## Tuning the volume per atom of PdPt4 (R-3m) through the biaxial strain in the (0001) plane

At which biaxial strain in the (0001) plane does the volume per atom of PdPt4 (R-3m) come to 15.641 Å³, within 0.020 Å³? Calculations with PBE in VASP answer this. The data set covers -0.8, 0, +0.8 and +1.6 % and no intermediate settings.

The search opens with a run at −0.8 %, which gives 15.416 Å³. It is known that stretching a crystal usually gives it more volume. With the current value too low, the next setting is 0 %, and it gives 15.524 Å³. Following a straight line through the last two points, the target should be reached near +0.87 %. At +0.8 %, the closest available setting, the result is 15.634 Å³. That is within the tolerance. The setting sought is +0.8 %, with 15.634 Å³, found after three runs.